Among 13 crystals of space group P-4m2, one is sought with a volume per atom of 32.187 Å³, within 0.800 Å³. Since each volume per atom must be calculated with SCAN in VASP 6.6.1, the candidates are taken one by one.

The table below lists the candidates together with their mean atomic mass, which is already known.

| candidate | mean atomic mass (u) |
|---|---|
| BSbN2 | 40 |
| Cd2TeSe | 108 |
| KNa3Te2 | 61 |
| In2SbP | 96 |
| In2SbN | 91 |
| ZnBeS2 | 35 |
| Al3BSb4 | 72 |
| Sb2AsN | 83 |
| AlGaIn2Sb4 | 102 |
| In2SbAs | 107 |
| Ga3InN4 | 48 |
| NaCdCuTe2 | 91 |
| In2PN | 69 |

In earlier results for crystals of space group P-4m2, the mean atomic mass and the volume per atom mostly rise together: a higher mean atomic mass goes with a larger volume per atom. This is used to select the next candidate. Starting with In2SbP, the volume per atom is found to be 29.852 Å³. This is too low, so a crystal with a higher mean atomic mass is chosen next: AlGaIn2Sb4, with a mean atomic mass of 102 u. It gives 31.806 Å³. This crystal is therefore the one that was sought, and the search ends here.